The aim is the pressure giving ScGaCu2O4 (P-3m1) a mean nearest-neighbour distance of 1.8665 Å, within 0.0020 Å, found by PBEsol calculations in VASP 6.6.1. Values exist only at 0, 3, 6 and 12 GPa, with no intermediate settings.

At 0 GPa the result is 1.8839 Å. With the current value too high, the search moves to 3 GPa, because pressure usually brings the atoms closer together. This setting gives 1.8748 Å.

By a straight line through the two latest runs, the target lies at about 5.7 GPa, so 6 GPa is next, giving 1.8663 Å. This is within the tolerance of the target, and the search ends.